The task is to find a share of Na replaced by Ag for NaInS2 (R-3m). At that share of Na replaced by Ag, the lattice parameter a should be 3.7604 Å, within 0.0010 Å. Calculations with PBEsol in Quantum ESPRESSO answer this. The settings at which a calculation may be performed are restricted to 0, 33.3, 66.7 and 100 %.

The first run is at 100 %. It gives 3.7568 Å. An end setting was tried first, and the value was too low. The remaining settings all lie on one side of it. Next comes 33.3 %, which gives 3.7759 Å.

Between 33.3 % and 100 % the value crosses the target. A run at 66.7 % is made inside that range. It yields 3.7601 Å. The target is met within the tolerance. That ends the search after three runs. For exactly 3.7604 Å, interpolation between the runs gives about 66.1 %.

The next table gathers the runs. Each row is one run, in the order it was made.

```
share replaced (%)   a (Å)
100                 3.7568
33.3                3.7759
66.7                3.7601
```